# Which of the crystals of two elements has the wanted density

This search goes through 10 crystals of two elements for a density of 6.12 g/cm³, within 0.20 g/cm³. r2SCAN calculations in VASP treat one candidate at a time. Each candidate's mean atomic mass, known beforehand, is given below.

| candidate | structure | mean atomic mass (u) |
|---|---|---|
| WSi2 | I4/mmm | 80.00 |
| PtSi | rock salt | 111.58 |
| LaAl4 | I4/mmm | 49.37 |
| CaLi5 | P6/mmm | 12.46 |
| SiGe2 | Imma | 57.78 |
| Mo2N | rutile | 68.64 |
| Ti2Ir | I4/mcm | 95.98 |
| In5Hg | P-6m2 | 129.11 |
| Ge3C | R3m | 57.48 |
| HfSi | Cmmm | 103.29 |

Earlier results for crystals of two elements show that those with a higher mean atomic mass mostly have a higher density. This guides the choice of candidate. Starting with SiGe2 gives 4.40 g/cm³. Too low. Next comes WSi2, with a higher mean atomic mass of 80.00 u. Result: 9.89 g/cm³. A straight line through the last two results puts the target at a mean atomic mass of about 64.74 u. Mo2N comes nearest among those left, at 68.64 u, and gives 9.18 g/cm³. The search stops here. Judging by the results and the rule that guided the search, a crystal with 6.12 g/cm³ should have a mean atomic mass from 57.78 u to 68.64 u. No candidate still untried has a mean atomic mass in that window. The closest was SiGe2, with 4.40 g/cm³.